Finding the biaxial strain in the (010) plane that gives ScInCu2O4 (C2/m) a chosen volume per atom

We want the volume per atom of ScInCu2O4 (C2/m) to come to 13.18 Å³, give or take 0.02 Å³, by changing the biaxial strain in the (010) plane. Each run is a calculation with PBEsol in VASP. Only the following settings are available for runs: 0, +1, +2 and +3 %.

At +1 %, the starting point, the result is 13.33 Å³.

At this stage the value is too high. Physics helps with the next step: stretching a crystal usually gives it more volume. We therefore choose 0 %, which gives 13.19 Å³.

This result is close enough to the target of 13.18 Å³, and we stop here after two runs.